The aim is a crystal among 11 crystals with the cubic perovskite structure whose minimum direct gap is 1.603 eV, within 0.200 eV. The minimum direct gap is obtained with PBEsol in PySCF 2.15.1 for one candidate after another. Geometries were taken from a prior relaxation with r2SCAN.

The candidates and their known mean atomic masses are:

```
candidate	mean atomic mass (u)
KCdF3	41.70
BaZrO3	55.31
LiTaO3	47.18
CsGeI3	117.25
KZnF3	32.29
SrSnO3	50.87
PbTiO3	60.61
TaAgO3	67.36
CsGeBr3	89.05
CsGeCl3	62.38
RbTaO3	62.88
```

Earlier data on crystals with the cubic perovskite structure show that the minimum direct gap is mostly smaller where the mean atomic mass is higher. This holds for crystals with the cubic perovskite structure and directs the search.

For CsGeCl3, the first candidate, the minimum direct gap comes out as 0.731 eV. The result falls short of the target. SrSnO3, whose mean atomic mass is lower at 50.87 u, follows and gives 1.845 eV. The last two results, joined by a straight line, point to a mean atomic mass of about 53.37 u. BaZrO3, at 55.31 u, is the closest left and gives 3.306 eV. Contrary to the rule, BaZrO3 leads away from the target. The mean atomic mass alone does not decide the outcome, and the search continues. With the value too high, the next candidate is PbTiO3, with a higher mean atomic mass (60.61 u). It yields 1.569 eV. The crystal matches the target of 1.603 eV. The search ends after four runs.